**Screening crystals of two elements for a target density**

Goal: find which of 10 crystals of two elements has a density of 3.2 g/cm³, within 0.3 g/cm³. The density is calculated for one candidate at a time with PBE in the unnamed code. Candidates with their known mean atomic mass:

<table>
<tr><th>candidate</th><th>mean atomic mass (u)</th></tr>
<tr><td>Hf3O2 (P-3m1)</td><td>113</td></tr>
<tr><td>AlN (Fdd2)</td><td>20</td></tr>
<tr><td>TlMo3 (Cu3Au type)</td><td>123</td></tr>
<tr><td>TaAs3 (Pmmn)</td><td>101</td></tr>
<tr><td>GaH6 (Im-3m)</td><td>11</td></tr>
<tr><td>CoO (WC type)</td><td>37</td></tr>
<tr><td>InSb3 (P4/mmm)</td><td>120</td></tr>
<tr><td>HfC3 (P6_3/mmc)</td><td>54</td></tr>
<tr><td>NaNb3 (P4/mmm)</td><td>75</td></tr>
<tr><td>Hf3S5 (C2/m)</td><td>87</td></tr>
</table>

The choice follows earlier results for crystals of two elements: those with a higher mean atomic mass mostly have a higher density as well.

Starting with Hf3O2: 10.3 g/cm³. The value lies above the target. A lower mean atomic mass is called for, and GaH6, at 11 u, gives 3.3 g/cm³. That matches the target of 3.2 g/cm³ within the tolerance. Search done after two runs.